The biaxial strain in the (111) plane that gives CuI (zinc blende) a chosen mean nearest-neighbour distance

Runs with r2SCAN in GPAW search for the biaxial strain in the (111) plane that brings the mean nearest-neighbour distance of CuI (zinc blende) to 2.599 Å, within 0.001 Å. The available settings are -2.25, -1.5, -0.75 and 0 %, and nothing in between can be run.

The first run, at 0 %, gives 2.621 Å. So far the result is too high, and stretching a crystal usually moves its atoms apart. That points to -0.75 %, which gives 2.614 Å. From the last two runs, a linear estimate gives roughly -2.36 %. -2.25 % is the nearest setting on offer, and it yields 2.600 Å. Close enough to 2.599 Å. The search stops after three runs.

The table gives every run, in order of execution.

| strain (%) | mean nearest-neighbour distance (Å) |
|---|---|
| 0 | 2.621 |
| -0.75 | 2.614 |
| -2.25 | 2.600 |